At which biaxial strain in the (001) plane does the mean nearest-neighbour distance of ScAlCu2O4 (C2/m) come to 1.9069 Å, within 0.0008 Å? Calculations with SevenNet-l3i5 in SevenNet answer this. Results are available for 0, +0.5, +1 and +1.5 %, and nowhere in between.

A first calculation at 0 % yields 1.8958 Å. So far the result is too low, and stretching a crystal usually moves its atoms apart. This points to +1 % as the next setting. It gives 1.9064 Å. With the target of 1.9069 Å met within the tolerance, the search ends.